Search over biaxial strain in its plane for the target band gap of Bi2BrClO2 (single layer)

Runs with HSE06 in VASP determine at which biaxial strain in its plane the band gap of Bi2BrClO2 (single layer) equals 3.589 eV, within 0.020 eV. Before these calculations, we relax all crystal structures with r2SCAN. For this question, the workflow performs runs at -2, -1, 0, +1 and +2 % and at no intermediate setting.

We start at 0 % and obtain 3.469 eV. The value lies below the target. A single run gives no direction, so we try +1 % next and obtain 3.387 eV. A straight line through the two latest results meets the target near -1.5 %, so the next run uses -1 % and returns 3.550 eV. The last step moved in the right direction but not far enough, so the next run goes further, to -2 %. It gives 3.630 eV. The search ends without a match. -2 % and -1 % are adjacent settings whose results enclose the target of 3.589 eV, but neither lies within the tolerance. The best result comes from -1 %, which gives 3.550 eV. Interpolating linearly, the target corresponds to about -1.5 %.